The target is a volume per atom of 8.97 Å³, within 0.70 Å³, and the candidates are 15 crystals that contain gallium. Calculations with PET-OMat-S in UPET are run for one candidate after another. The following table gives the mean atomic mass of every candidate, which is known in advance.

```
candidate	structure	mean atomic mass (u)
Al4Ga4AsN7	Pm	34.99
LuYGaN3	Imm2	62.60
LaLuCrGa6	F-43m	87.13
Ga3InAsP3	Cm	61.48
ScGaB2N4	I-4	24.04
YGa6	Pm-3m	72.46
LaYGa4Rh6	P6/mmm	93.68
Al2Ga3Sb3As2	Cm	77.83
AlGa2Sb2P	P3m1	73.49
AlGaIn2As2P2	Cm	67.27
GaNi2As	Pmc2_1	65.51
NbGa2Ni9	P4/mmm	63.38
Ga7Sb6As	R3m	92.40
AlGa5SbAs5	P3m1	72.66
GaAuSeS	R3m	94.43
```

In earlier results for crystals that contain gallium, the volume per atom mostly rises with the mean atomic mass, so that a higher mean atomic mass goes with a larger volume per atom. The candidates are chosen accordingly. The search begins with Ga7Sb6As, which gives 29.12 Å³. The result is above the target. The search therefore moves to a crystal with a lower mean atomic mass, Al4Ga4AsN7 (34.99 u), which gives 12.41 Å³. Since the value is too high, a candidate with a lower mean atomic mass is chosen next. This is ScGaB2N4, whose mean atomic mass is 24.04 u, and its result is 8.75 Å³. The search is complete after three runs, because this crystal matches the target within the tolerance.